# The biaxial strain in the (0001) plane at which SiGe (R-3m) reaches a target density

We ask at which biaxial strain in the (0001) plane the density of SiGe (R-3m) reaches 3.94 g/cm³, within 0.01 g/cm³. We answer this with PET-MAD-S 1.6 calculations in UPET 0.3.1. Calculations are available only at -1, -0.5, 0, +0.5 and +1 %.

Our first run uses 0 % and returns 3.91 g/cm³. The result to date is too low. The next step follows from the fact that stretching a crystal usually lowers its density. Setting -1 % gives 3.97 g/cm³.

We draw a straight line through the last two results. It reaches the target at about -0.50 %. At -0.5 %, the nearest option, we obtain 3.94 g/cm³. This is within the tolerance, so no further run is needed.